The task is to find, among 8 films with (001) faces that contain molybdenum, one with a net spin moment per atom of 0.742 μB, within 0.030 μB. Candidates are calculated one by one with PBE in Quantum ESPRESSO.

For each candidate, the density of states near the Fermi level is known from earlier calculations. The table shows these values.

```
candidate,crystal structure,film,DOS within 0.2 eV of the Fermi level (states/eV per atom)
CrMoSiGe(001),P2_1,9.7 Å,0.65
FeMo2(001),Fmmm,12.9 Å,0.89
FeCo2Ni2Mo(001),–,"12 Å, Mo at the surface",1.15
FeWMo(001),–,"13 Å, W at the surface",0.86
FeMo2As3(001),–,"10 Å, Fe at the surface",0.80
FeReMo(001),–,"13 Å, Re at the surface",0.99
Fe2MoB4(001),Immm,12.6 Å,0.52
Cs2Mo(001),Pnma,18.9 Å,0.89
```

We rely on a trend seen in films with (001) faces that contain molybdenum. There, the net spin moment per atom is mostly larger when the density of states near the Fermi level is higher. The trend applies only to films with (001) faces that contain molybdenum. For the first candidate, CrMoSiGe(001), the net spin moment per atom is 0.337 μB. The result is below the target, so we pick a crystal with a higher density of states near the Fermi level. This is FeMo2As3(001), with 0.80 states/eV per atom. It yields 0.415 μB. This is too low. The next candidate should have a higher density of states near the Fermi level. FeMo2(001), at 0.89 states/eV per atom, gives 0.752 μB. The result matches the target within the tolerance. The search ends with this crystal after three runs.